The question here is at which pressure the mean nearest-neighbour distance of GaIn3Se3S (P3m1) reaches 2.549 Å, within 0.002 Å. We answer it with r2SCAN+D3(BJ) calculations in VASP. The available settings are 0, 1, 2 and 4 GPa, and no others can be run.

The first run, at 0 GPa, gives 2.569 Å. We know that pressure usually brings the atoms closer together. With the current value too high, that points toward 1 GPa, which comes out at 2.558 Å. A linear estimate based on the last two runs lands at about 1.8 GPa. The run at the nearest setting, 2 GPa, gives 2.548 Å. That lands within the tolerance, so we are done after three runs.